Goal: which of 13 crystals that contain lithium has a maximum zone-centre phonon frequency without LO shift of 269 cm⁻¹, within 30 cm⁻¹? Maximum zone-centre phonon frequency without LO shift calculated one candidate at a time, with MACE-MPA-0 in MACE.

Bulk modulus of the candidates, from earlier calculations:

| candidate | structure | bulk modulus (GPa) |
|---|---|---|
| NaLiFe2As2 | P4mm | 68 |
| Li2InCu | F-43m | 43 |
| Li6PbO5 | I4mm | 84 |
| LiAgB2O4 | I-4 | 179 |
| Li2AlAuAs2 | R3m | 56 |
| Li6CdCl8 | Fm-3m | 32 |
| LiGaS2 | P3m1 | 45 |
| Li2NbFe3O8 | R-3m | 110 |
| LiAg3I4 | C2/m | 27 |
| LiCdH2 | P4/mmm | 35 |
| LiCuIr2O6 | R3 | 175 |
| BaLiBi | P-6m2 | 24 |
| LiAlSn2O6 | R3 | 143 |

Earlier results on crystals that contain lithium: bulk modulus and maximum zone-centre phonon frequency without LO shift mostly rise together. A higher bulk modulus usually means a higher maximum zone-centre phonon frequency without LO shift. This guides which candidate to try. Started with LiAgB2O4. Got 940 cm⁻¹. Over target, so lower bulk modulus next. Candidate LiCdH2, bulk modulus 35 GPa. Result: 1065 cm⁻¹. LiCdH2 does not follow the rule. Other factors besides bulk modulus matter. Going on. Over target, so lower bulk modulus next. Candidate BaLiBi, bulk modulus 24 GPa. Result: 288 cm⁻¹. This is the one. We stop here.